Among 8 crystals that contain cobalt, we look for one with a Debye temperature of 335.5 K ± 6.0 K. Candidates are calculated one by one with SevenNet-0 in SevenNet. Each candidate's mean nearest-neighbour distance, as found in earlier calculations, is given in the table.

```
candidate,structure,mean nearest-neighbour distance (Å)
AlGa2Co3,I4/mmm,2.49
Al2CoPt,P4/mmm,2.54
ZrCo6Si3Ge3,P-6m2,2.42
Ba2CoNiO5,P4/mmm,2.08
Mn5CoSi6,Immm,2.29
FeCo2Ni,P3m1,2.43
MnCoAs4,P2/m,2.38
Co5Pd3,Amm2,2.50
```

The choice uses a trend from earlier results for crystals that contain cobalt: where the mean nearest-neighbour distance is larger, the Debye temperature is mostly lower.

Starting with Al2CoPt, the calculation gives 273.3 K. The value falls short of the target, so the choice moves to a smaller mean nearest-neighbour distance. FeCo2Ni (2.43 Å) gives 461.1 K. A linear estimate puts the target at a mean nearest-neighbour distance of about 2.50 Å. Co5Pd3, at 2.50 Å, is the nearest remaining candidate and gives 299.4 K. Linear estimate from the last two results: mean nearest-neighbour distance about 2.48 Å. The nearest remaining candidate, AlGa2Co3 at 2.49 Å, gives 411.3 K. All four runs are done, and none gives the wanted crystal. By the search rule and the results, its mean nearest-neighbour distance should be between 2.49 Å and 2.50 Å, but no untried candidate falls there. The closest result was 299.4 K, for Co5Pd3.